The question was which of 13 crystals that contain zirconium came to a bulk modulus of 233.3 GPa, within 7.0 GPa. Candidates were calculated one after the other with PET-MAD-S 1.6 in UPET.

The table below records the volume per atom of the candidates, taken from earlier calculations.

```
candidate     structure  volume per atom (Å³)
Zr4Al2SbP            Pm                19.601
ZrHfSiGe             Pm                17.843
ZrHf5C2N4          C2/m                12.048
ZrTaWC3           P-3m1                11.404
ZrZnCu2Se3S          P1                22.164
YZrHCl              R3m                19.462
ZrAg2WO6            R-3                12.324
ZrHfW2Mo2          Imm2                18.191
ZrHfNbN3           Imm2                11.559
Zr2TiSi2         P4/mbm                17.715
ZrIn3        Cu3Au type                22.390
Zr2HfNb2N5          R3m                11.549
CaZrAg2Pb2        P-62m                23.677
```

Previous results for crystals that contain zirconium had shown that the bulk modulus was mostly lower where the volume per atom was larger. This was used to pick candidates.

The search began with ZrTaWC3. Result: 263.5 GPa.

Result too high. Moved to a larger volume per atom with ZrAg2WO6 (12.324 Å³): 168.1 GPa.

Linear estimate from the last two results: target at a volume per atom of about 11.695 Å³. Closest remaining candidate was ZrHfNbN3 (11.559 Å³). Result: 230.9 GPa.

That matched the target of 233.3 GPa within the tolerance, and the search among crystals stopped here.